Among 8 crystals that contain oxygen, which one reaches a volume per atom of 12.2 Å³ within 0.4 Å³? The volume per atom is calculated for a single candidate at a time, using PBE in the unnamed plane-wave code. The mean atomic mass needs no new calculation. The values for all candidates are these:

```
candidate,mean atomic mass (u)
LiHf2O2 (P6/mmm),79.2
Zn7O (P-3m1),59.2
AlO2 (Pmmm),19.7
CoO (zinc blende),37.5
LuY3O2 (P6/mmm),78.9
ZrO2 (P2_1/c),41.1
ZnBe2Te2O (I4/mmm),59.1
Mg3PbO (Pm-3m),59.2
```

Within crystals that contain oxygen, earlier results show the mean atomic masses and volumes per atom mostly rising together, with a higher mean atomic mass usually meaning a larger volume per atom. This is what guides our choice. For the first candidate, Mg3PbO, the calculation gives 17.4 Å³. To bring the result down, we choose ZrO2, whose mean atomic mass is lower at 41.1 u. The calculation gives 12.0 Å³. This crystal meets the target of 12.2 Å³ within the tolerance, which ends the search after two runs.